# Screening crystals of space group Cc for a target minimum direct gap

Task: among 11 crystals of space group Cc, locate one whose minimum direct gap lies within 0.09 eV of 0.95 eV. Each candidate gets its own PBE calculation in VASP. The mean atomic mass is already known for every candidate:

```
candidate	mean atomic mass (u)
GeSe4C	66.75
TiSiN2O	23.99
ZrSiN2O	32.66
ZrTiN2O	36.62
SiSnN2O	38.16
BiSbTe3	142.71
BaSrIn2O5	59.40
HfSiN2O	50.12
Li2GeS3	30.45
NbVO5	31.98
AlAgTeSe	85.36
```

Earlier results for crystals of space group Cc show that those with a higher mean atomic mass mostly have a smaller minimum direct gap. This guides the choice of candidates.

First candidate: GeSe4C. Its minimum direct gap comes out at 1.20 eV. That is too high, so we move to a crystal with a higher mean atomic mass: AlAgTeSe, at 85.36 u. It gives 1.01 eV. That matches 0.95 eV, and the search ends with this crystal after two runs.